**Screening crystals of three elements for a target Young's modulus**

We look for a crystal with a Young's modulus of 70.0 GPa, within 9.0 GPa, among 13 crystals of three elements. Each candidate is calculated separately with vdW-DF3-opt2, using Quantum ESPRESSO 7.5.

Previous calculations supply the mean nearest-neighbour distance of all candidates, as shown in the table below.

```
candidate     structure  mean nearest-neighbour distance (Å)
ScAlO3              R3c                                1.919
Y3MgO             Pm-3m                                2.598
GaAgTe2           P-4m2                                2.703
La3MgO            Pm-3m                                2.755
Zn3CdO4           Pm-3m                                2.218
Zr2CN            P4/mmm                                2.315
ZnCuO2           P4/mmm                                2.119
PtIrSi     half-Heusler                                2.448
GaAgSe2           P-4m2                                2.501
HgCdSe2           P-4m2                                2.669
GaInSe3        P6_3/mmc                                2.597
GaInS3         P6_3/mmc                                2.463
Ca3SnSe4          Pm-3m                                2.959
```

Previous work on crystals of three elements indicates that a larger mean nearest-neighbour distance usually accompanies a lower Young's modulus. This relation helps decide which candidate to try next.

The first candidate is HgCdSe2, and its Young's modulus comes out as 35.2 GPa.

The result lies below the target, so the next choice is GaInSe3, with a smaller mean nearest-neighbour distance of 2.597 Å. This gives 41.7 GPa.

A straight line through the last two results puts the target at a mean nearest-neighbour distance of about 2.284 Å. Of the crystals left, Zr2CN comes nearest (2.315 Å), and it gives 431.7 GPa.

The result lies above the target, so the next choice is GaAgSe2, with a larger mean nearest-neighbour distance of 2.501 Å. This gives 43.8 GPa.

A straight line through the last two results puts the target at a mean nearest-neighbour distance of about 2.488 Å. Of the candidates left, GaInS3 (2.463 Å) comes nearest, and it gave 68.5 GPa.

This is the crystal the search was looking for, so no further candidates need to be checked.